Search among crystals that contain zirconium for a target basal-plane thermal expansion coefficient at 300 K

Question: which of 11 crystals that contain zirconium has a basal-plane thermal expansion coefficient at 300 K of 14.8 ×10⁻⁶/K, within 0.2 ×10⁻⁶/K? The basal-plane thermal expansion coefficient at 300 K is calculated with PBEsol in VASP 6.6.1, one candidate at a time.

Earlier calculations give the bulk modulus of each candidate:

```
candidate        bulk modulus (GPa)
ZrSiO (P4/nmm)               186.34
ZrWC2 (P-6m2)                308.23
Zr2CO (R-3m)                 216.49
ZrTaCN (P4/mmm)              296.82
ZrTaC2 (R-3m)                289.08
ZrAu2 (I4/mmm)               167.79
ZrSiC2 (P3m1)                164.74
Zr2CN (P4/mmm)               253.81
ZrO2 (P4_2/nmc)              190.59
BaZrO3 (I4/mcm)              156.87
Zr2CN (R-3m)                 252.44
```

For crystals that contain zirconium, earlier results indicate that the basal-plane thermal expansion coefficient at 300 K is mostly smaller where the bulk modulus is higher. The search uses this to decide which candidate to try.

Run 1 is ZrSiO. Its basal-plane thermal expansion coefficient at 300 K comes out as 10.6 ×10⁻⁶/K.

Too low. Next is a crystal with a lower bulk modulus, BaZrO3 at 156.87 GPa. Result: 14.8 ×10⁻⁶/K.

That matches 14.8 ×10⁻⁶/K. Search done after two runs.